Calculations with PBE, run in FLEUR MaX-R8.1, can tell us at which pressure the band gap of ZnCd2F6 (Immm) comes to 3.110 eV, within a tolerance of 0.020 eV. Before these calculations, each structure was relaxed with another method, rev-vdW-DF2. It helps to keep in mind that the calculations cover just 0, 3, 6 and 12 GPa, and nothing beyond these settings.

The search opens at 12 GPa, with a result of 3.340 eV. The first run already used a setting at one end of the available range, and its result came out too high. That leaves only settings on one side to try, so the next run uses 6 GPa. It gives 3.186 eV. Following a straight line through the latest two runs leads to roughly 3.0 GPa. At 3 GPa, the closest setting, the value is 3.097 eV. The value now falls within the accepted range around the target, so the search is complete after three runs.